Strain along [001] under uniaxial stress as a handle on the transverse strain of TiN (rock salt)

Here's a search for the strain along [001] under uniaxial stress at which TiN (rock salt) has a transverse strain of -0.446 % (tolerance 0.050 %). All runs are PET-OMat-S, done in UPET. We can only run at -2, -1, +1 and +2 %, which means the closest match among those is the best we can report.

First run: -2 %, giving 0.462 %.

As the value is too high and a crystal that is stretched in one direction usually shrinks across it, the search shifts to +1 %. That run gave -0.227 %.

Going by a straight line through the previous two points, the target should be near +2.0 %. At +2 %, the nearest setting on offer, the result is -0.441 %.

This one is inside the tolerance, which ends the search.